Target for this search: an electron affinity of 3.039 eV, within 0.100 eV, among 16 films with (001) faces. The candidates are calculated one by one with PBEsol in GPAW.

The candidates and their mean nearest-neighbour distance, as obtained in earlier calculations, are as follows.

| candidate | crystal structure | film | mean nearest-neighbour distance (Å) |
|---|---|---|---|
| SnSiO4(001) | P-42_1m | 11.9 Å | 1.857 |
| RbBSe3(001) | P2_1/c | 8.9 Å | 2.295 |
| BaO2(001) | I4/mmm | 6.8 Å | 1.860 |
| TiO2(001) | Pnma | 18.0 Å | 1.833 |
| CsSi(001) | Cmcm | 7.8 Å | 2.987 |
| LiBr(001) | rock salt | 8.3 Å | 2.653 |
| Na3AlP2(001) | Ibam | 4.5 Å | 2.528 |
| ZnP2(001) | P4_32_12 | 13.8 Å | 2.225 |
| SrF2(001) | Pnma | 14.8 Å | 2.418 |
| CaZnF4(001) | I4_1/a | 5.5 Å | 1.967 |
| ZnO(001) | rock salt | 4.3 Å | 2.107 |
| KFeCl3(001) | Pnma | 14.2 Å | 2.533 |
| Na3AsS4(001) | I-43m | 14.0 Å | 2.434 |
| KCl(001) | – | 12 Å, K at the surface | 3.100 |
| KI(001) | rock salt | 7.0 Å | 3.465 |
| ZrSiO4(001) | I4_1/a | 5.2 Å | 1.738 |

The choice is guided by a trend seen in earlier results for films with (001) faces: where the mean nearest-neighbour distance is larger, the electron affinity is mostly smaller.

The first calculation, for Na3AlP2(001), yielded 2.142 eV. The result falls short of the target. The next candidate is therefore ZnO(001), whose mean nearest-neighbour distance is smaller at 2.107 Å. Its result was 4.457 eV. A linear estimate from the last two results placed the target at a mean nearest-neighbour distance of about 2.365 Å. The nearest candidate left was SrF2(001) (2.418 Å), which gave 1.011 eV. The straight line through the two latest results met the target at a mean nearest-neighbour distance of about 2.235 Å, and ZnP2(001), at 2.225 Å, was the nearest candidate left. It gave 3.635 eV. Drawing a straight line through the previous two results pointed to a mean nearest-neighbour distance of about 2.269 Å. Among those left, RbBSe3(001) (2.295 Å) was closest. Its result was 2.982 eV. This identifies the crystal in question, and no further candidates were examined.